Our task is to find, among 11 crystals that contain tellurium, a crystal whose maximum atomic spin moment is 3.8 μB, within 0.2 μB. We use PBEsol in the unnamed plane-wave code and calculate one candidate after another. The table below lists the mean nearest-neighbour distance for each candidate, taken from earlier calculations.

| candidate | structure | mean nearest-neighbour distance (Å) |
|---|---|---|
| MnCdTeSe | Cm | 2.555 |
| MnCdTe2 | P-4m2 | 2.725 |
| CdCoTeSe | Cm | 2.428 |
| Mn3Cd2Te5 | R3m | 2.719 |
| MnTe | Cmcm | 2.753 |
| NaCoTeO | R3m | 2.272 |
| VTe2 | CdI2 type | 2.665 |
| SrMnTeO | Cmcm | 2.289 |
| FeSbTeC | Pmn2_1 | 2.139 |
| Ba2CuTeO6 | I4/mmm | 2.131 |
| CuPb2TeO6 | I4/m | 2.093 |

Here is a helpful pattern from earlier results: among crystals that contain tellurium, the mean nearest-neighbour distance and the maximum atomic spin moment mostly rise together. So we let the mean nearest-neighbour distance guide our choice.

Our first candidate, CdCoTeSe, gives 1.5 μB. That is too low, so next we try a crystal with a larger mean nearest-neighbour distance: MnTe, whose mean nearest-neighbour distance is 2.753 Å. It gives 3.7 μB. This is close enough to 3.8 μB: MnTe gives 3.7 μB. In total, we made two runs.